Among 10 crystals that contain silicon, which one reaches a band gap of 1.167 eV, within 0.200 eV? Candidates are calculated one by one with rSCAN in GPAW 26.7.0. From earlier calculations, the mean nearest-neighbour distance of each candidate is already known:

| candidate | structure | mean nearest-neighbour distance (Å) |
|---|---|---|
| SiGe | NiAs type | 2.614 |
| LuYSi2O7 | C2 | 1.740 |
| NiRuSi | half-Heusler | 2.370 |
| LiPd2Si | Heusler | 2.564 |
| SiC7 | P-43m | 1.627 |
| Mg4SiSnO8 | F-43m | 1.867 |
| Ni3PdSi4 | Pm | 2.300 |
| GeSiC2 | P3m1 | 1.914 |
| MnSi | CsCl type | 2.404 |
| SiSnC2 | P3m1 | 1.972 |

For crystals that contain silicon, earlier results suggest that a larger mean nearest-neighbour distance usually comes with a smaller band gap, so the choice follows that trend.

I began with LiPd2Si and got a band gap of 0.000 eV. To bring the value up, NiRuSi is next, as its mean nearest-neighbour distance is smaller (2.370 Å). The result is 0.000 eV. With the last result too low, SiSnC2 follows (mean nearest-neighbour distance 1.972 Å, which is smaller), and it gives 1.387 eV. With the last result too high, Ni3PdSi4 follows (mean nearest-neighbour distance 2.300 Å, which is larger), and it gives 0.000 eV. After four runs, I have to report no hit. The guiding rule, together with what the runs gave, puts the mean nearest-neighbour distance of the wanted crystal between 1.972 Å and 2.300 Å, with 1.167 eV as the aim. No candidate left untried falls there. Nearest was SiSnC2, with 1.387 eV.